Finding the biaxial strain in the (11-20) plane at which HfCoSi2Ge2 (R3m) reaches a target volume per atom

For HfCoSi2Ge2 (R3m), the aim is to find the biaxial strain in the (11-20) plane at which the volume per atom comes to 15.87 Å³, within 0.03 Å³, using PBE calculations in VASP 6.6.1. Only the settings -3, -2, -1 and 0 % were available for the runs.

At 0 %, the first run yields 16.40 Å³. It is known that stretching a crystal usually gives it more volume. With the present value too high, the next run therefore uses -2 %, which yields 16.05 Å³. Drawing a straight line through the last two results puts the target at about -3.0 %, so the next run is at -3 %, the nearest setting available. It gives 15.88 Å³. The tolerance is satisfied at this point, which concludes the search.